The task: find the strain along [001] under uniaxial stress at which BaCdAsF (P4/nmm) has a minimum direct gap of 1.433 eV, give or take 0.009 eV. Each trial is an r2SCAN calculation run in GPAW. The available settings are limited to 0, +1, +2 and +3 %.

As a starting point we take +2 %, which gives 1.407 eV. The result falls short, and we do not yet know which way to move. Trying 0 % gives 1.323 eV.

A linear estimate from the last two runs puts the target at roughly +2.6 %. The nearest setting we can use is +3 %, which gives 1.451 eV. Neither +2 % nor +3 % gives a result within the tolerance, although the target of 1.433 eV lies between them and they are neighbouring settings. The nearer one is +3 %, at 1.451 eV. If we join the two results with a straight line, the target is reached at about +2.6 %.